# Identifying crystals of space group P4/mmm with a target mean nearest-neighbour distance

This study searches 12 crystals of space group P4/mmm for a mean nearest-neighbour distance of 1.896 Å within 0.050 Å. Each candidate is evaluated in turn with PBE as implemented in VASP 6.6.1.

Known values of the mean atomic mass for all candidates are summarised as follows.

| candidate | mean atomic mass (u) |
|---|---|
| Ca2VFeO6 | 28.3 |
| IrMoO6 | 48.0 |
| LaPt2Sn | 161.9 |
| Ba2TaBiO6 | 76.1 |
| GeAs | 73.8 |
| Ru6SiGe | 88.4 |
| Co2NiCu3 | 61.2 |
| MnCu3 | 61.4 |
| Ca3BN3 | 24.7 |
| NaSrGa6 | 66.1 |
| AlSn3 | 95.8 |
| CaZrAl2O6 | 28.1 |

Earlier results for crystals of space group P4/mmm indicate that those with a higher mean atomic mass mostly also have a larger mean nearest-neighbour distance, and this trend guides the choice of candidates.

The search starts with LaPt2Sn, yielding 3.055 Å. As this exceeds the target, a crystal with a lower mean atomic mass is chosen next: MnCu3, with 61.4 u, which gives 2.558 Å. With the value too high, a lower mean atomic mass is sought, and CaZrAl2O6 (28.1 u) is selected. It returns 1.985 Å. Since the result lies above the target, the next candidate should have a lower mean atomic mass. The choice is Ca3BN3 (24.7 u), giving 1.910 Å. As this matches the target within the tolerance, the crystal sought has been found and the search terminates.